Goal: a density of 3.20 g/cm³ for YSc3B2N6 (Cm), within 0.01 g/cm³, by adjusting the biaxial strain in the (100) plane. Calculations: PBEsol, VASP 6.6.1. The only settings available for runs are -3, -2, -1 and 0 %.

At 0 % the result is 3.15 g/cm³. The result so far is too low. Since stretching a crystal usually lowers its density, I moved to -2 %, which gives 3.24 g/cm³. A straight line through the last two runs reaches the target at about -1.1 %. The nearest setting available is -1 %, which gives 3.20 g/cm³. That is close enough to 3.20 g/cm³, so I ended the search here.